### The density of HfTi3C2N2 (Pmmm) as a function of biaxial strain in the (001) plane

The aim is to find the biaxial strain in the (001) plane that brings the density of HfTi3C2N2 (Pmmm) to 7.547 g/cm³ within 0.010 g/cm³, using PBEsol calculations performed in VASP 6.6.1. The available runs are restricted to the settings -1, -0.5, 0, +0.5 and +1 %.

A first calculation at 0 % gives 7.596 g/cm³.
It is known that stretching a crystal usually lowers its density. With the present value too high, the appropriate next setting is +1 %, and it gives 7.489 g/cm³.
A linear estimate from the last two runs places the target near +0.46 %. The closest setting available, +0.5 %, yields 7.542 g/cm³.
With this result the target of 7.547 g/cm³ is met within the tolerance, and the search ends.